The question here is at which biaxial strain in the (001) plane the in-plane stress of Cd4Te2SeS (Pm) reaches -2.762 GPa, within 0.300 GPa. Calculations with Stillinger-Weber in LAMMPS are used to answer it. Within this work, runs are possible at -3, -1.5, +1.5 and +3 % and at no other settings.

First, +3 % is tried, giving 2.609 GPa. It is known that more stretching needs more tensile stress. With the present value too high, the next run therefore uses -1.5 %, which yields -1.397 GPa.

According to a linear estimate from the last two runs, the target lies near -3.0 %. The closest available setting, -3 %, gives -2.881 GPa. The tolerance is satisfied at this point, which concludes the search.

Gathered here, in order of execution, are all the runs discussed in the preceding paragraphs.

| strain (%) | in-plane stress (GPa) |
|---|---|
| 3 | 2.609 |
| -1.5 | -1.397 |
| -3 | -2.881 |